## A crystal with a chosen shear modulus, picked from crystals that contain zirconium

Target: a shear modulus of 49.2 GPa, within 4.0 GPa. Candidates: 15 crystals that contain zirconium. Each is calculated in turn with MACE-MPA-0 in MACE. Earlier calculations give the volume per atom of each candidate:

| candidate | volume per atom (Å³) |
|---|---|
| KZr2AlO6 (Fm-3m) | 14.7 |
| Zr2SiN4 (spinel) | 11.9 |
| Zr3Hf4N7 (R-3m) | 11.9 |
| Zr2V3N5 (R-3m) | 10.1 |
| ZrC (rock salt) | 13.2 |
| Zr3NbWMoN6 (Cm) | 11.6 |
| CaZr2Pb2 (P4/nmm) | 28.8 |
| ZrHf3Te2S2O4 (P1) | 16.8 |
| Zr2Hf4P5C (Cm) | 16.9 |
| ZrTiSi3Ge (C2) | 15.7 |
| ZrHfN2 (P4/mmm) | 11.9 |
| ZrHfGe2O8 (I-4m2) | 12.0 |
| ZrSO (P2_13) | 15.6 |
| ZrHf2TiN4 (C2/m) | 11.4 |
| Zr2HfTaN4 (P4mm) | 11.8 |

For crystals that contain zirconium, earlier results indicate that the shear modulus is mostly lower where the volume per atom is larger. The search uses this to decide which candidate to try.

1. Run 1 is KZr2AlO6. Its shear modulus comes out as 55.9 GPa.
2. Too high. Next is a crystal with a larger volume per atom, ZrSO at 15.6 Å³. Result: 51.8 GPa.

This is the one that was looked for, with the target of 49.2 GPa met.